This search seeks the strain along [11-20] under uniaxial stress for which the volume per atom of MgZnO2 (P-3m1) equals 9.179 Å³ within 0.010 Å³. All runs are rigid-ion Morse calculations in LAMMPS 22 Jul 2025. Only the settings -2.4, -1.2, 0, +1.2 and +2.4 % are available for calculation.

At 0 %, the first run yields 9.287 Å³. The search has so far given a value that is too high. We used the fact that stretching a crystal usually gives it more volume to choose the next setting. That setting is −1.2 %. The result is 9.231 Å³.

Drawing a straight line through the last two runs gives about −2.3 %. At −2.4 %, the nearest available setting, the result is 9.175 Å³. This result matches the target of 9.179 Å³ within the tolerance. The search ends here, after three runs.